Calculations with GFN1-xTB in tblite 0.8.0 were made to find at which strain along [0001] under uniaxial stress the band gap of Si4PbC5 (R3m) would come to 1.43 eV, with a tolerance of 0.01 eV. The calculations started from structures that had already been relaxed with PBE. No settings other than -1, -0.5, 0, +0.5 and +1 % could be used for the runs.

At 0 %, the first calculation yielded 1.37 eV. The value was too low. Since one run alone did not indicate the direction, a second one followed at +1 %, giving 1.32 eV.

A straight line through the last two runs reached the target at about -1.20 %. The nearest available setting was -1 %, which gave 1.43 eV. This lay within the tolerance of the target, and the search ended there after three runs.